**Matching a target elastic constant C11 within crystals of space group R3 that contain nickel**

This report follows a search among 11 crystals of space group R3 that contain nickel. The target is an elastic constant C11 of 245.20 GPa within 7.00 GPa, and we calculate each candidate with PET-OMat-S in UPET. For each candidate, the mean nearest-neighbour distance is already known from earlier calculations:

| candidate | mean nearest-neighbour distance (Å) |
|---|---|
| CoNi2TeO6 | 1.990 |
| Al4NiAg3 | 2.563 |
| Ni4Si3Ge | 2.377 |
| Sc2FeNiO6 | 2.014 |
| NiIr3Si4 | 2.422 |
| Co3Ni3RuGe | 2.395 |
| Al4Co3Ni | 2.395 |
| TiNiBi2Te6 | 2.792 |
| Al4Ni3Pt | 2.439 |
| ScNi2RuO6 | 1.994 |
| Ni3SeO6 | 1.902 |

Earlier results for crystals of space group R3 that contain nickel show that those with a larger mean nearest-neighbour distance mostly have a lower elastic constant C11, and this guides the choice.

The first candidate is ScNi2RuO6, and its elastic constant C11 comes out at 271.21 GPa. Too high. We therefore turn to Sc2FeNiO6, whose mean nearest-neighbour distance is larger at 2.014 Å, and obtain 247.03 GPa. This is the crystal in question, and the search ends after two runs.